For AlBiO3 (R3c), the biaxial strain in the (0001) plane is sought at which the mean nearest-neighbour distance comes to 1.978 Å within 0.002 Å. The runs use PBE in CP2K. Calculations are available only at the following settings: -2, -1, 0, +1 and +2 %.

The run at 0 % comes first and gives 1.994 Å. The result is too high, and because stretching a crystal usually moves its atoms apart, the next setting is −1 %. It yields 1.986 Å.

A straight line through the two latest runs gives about −2.0 %. Rounded to the nearest setting, −2 %, the run yields 1.978 Å. The result meets the target of 1.978 Å within the tolerance, so no further run is needed. The search took three runs.